At which biaxial strain in the (001) plane does ScAlN2 (C2/m) have a minimum direct gap of 1.503 eV? Tolerance 0.010 eV. Runs use LDA in CP2K 2026.2. Settings are limited to 0, +1, +2 and +3 %. Other values cannot be run.

First run at 0 %: 1.582 eV.

The first run used the setting at one end of the range. Its value was too high. Only settings on one side are left, so +1 % is next. It gives 1.505 eV. Close enough to 1.503 eV. Search done after two runs.